We want to find the biaxial strain in the (100) plane at which Mg2PN3 (Cmc2_1) has a minimum direct gap of 5.747 eV, allowing 0.006 eV either way. Each run is a calculation with HSE06 in VASP. Runs are available at -2.4, -1.2, 0, +1.2 and +2.4 % and at no other settings.

A first calculation at -2.4 % yields 5.857 eV. The value from the first run, made at the end of the range, is too high. The remaining settings all lie on one side, so -1.2 % comes next. It yields 5.855 eV.

The last step went the right way but not far enough, so we go further, to +1.2 %. This gives 5.803 eV. Drawing a straight line through the last two results, we expect the target near +3.8 %. We run at +2.4 %, the closest setting we can use, and get 5.747 eV. This result is close enough to the target, so the search stops after four runs.